### Search over biaxial strain in the (010) plane for the wanted band gap of MgGeO3 (Cmcm)

For MgGeO3 (Cmcm), we are looking for the biaxial strain in the (010) plane that gives a band gap of 3.15 eV within 0.04 eV. Each run is an rMS-RPBEl calculation in VASP. Runs are only possible at -2, -1, 0, +1 and +2 %.

At -2 %, the starting point, the result is 3.31 eV. A value that is too high from the very end of the range narrows things down to one side. Our next run therefore used -1 %, and it returned 3.13 eV. We are now within the tolerance of the target, so no further runs are needed. In total the search took two runs. If we interpolate between the runs, a value of exactly 3.15 eV corresponds to about -1.11 %.